Target lattice parameter a of SrLaCuO4 (I4mm): scan over share of O replaced by N

At which share of O replaced by N does the lattice parameter a of SrLaCuO4 (I4mm) come to 3.94 Å, within 0.01 Å? Runs with SevenNet-0 in SevenNet 0.13.0 were made to find out. No runs were possible between or beyond the listed settings, which were 0, 5, 12.5 and 25 %.

At 12.5 %, the first run gave 3.91 Å. Too low so far. One run alone could not show the direction, and a second was made at 5 %, with 3.89 Å.

A straight line through the last two runs reached the target at about 23.7 %. The nearest setting available, 25 %, gave 3.94 Å. The value lay within the tolerance, which ended the search.